This search goes through 12 crystals that contain fluorine looking for an elastic constant C12 of 45 GPa (tolerance 1 GPa). Each candidate is calculated on its own, using PBE+U in SIESTA 5.4.2. Below is the mean nearest-neighbour distance per candidate, as found in earlier calculations.

| candidate | mean nearest-neighbour distance (Å) |
|---|---|
| ZrZnF6 (Fm-3m) | 2.02 |
| HfNiF6 (Fm-3m) | 2.01 |
| K2LiFeF6 (P-3m1) | 2.16 |
| LiTl2FeF6 (P-3m1) | 2.19 |
| CsMgF3 (cubic perovskite) | 2.30 |
| CsCaF3 (cubic perovskite) | 2.46 |
| CsMnF3 (cubic perovskite) | 2.37 |
| CsCdF3 (cubic perovskite) | 2.44 |
| Cs2LiFeF6 (P-3m1) | 2.22 |
| HfNF (half-Heusler) | 2.25 |
| TiNiF6 (Fm-3m) | 1.92 |
| Na2LiFeF6 (P-3m1) | 2.08 |

Earlier work on crystals that contain fluorine suggests a rule of thumb: where the mean nearest-neighbour distance is larger, the elastic constant C12 is mostly higher too. We follow it here. We started with Cs2LiFeF6. Its elastic constant C12 comes out at 20 GPa. Below target. Next is CsMnF3, with a larger mean nearest-neighbour distance (2.37 Å). Result: 45 GPa. This is the crystal we were looking for, found after two runs.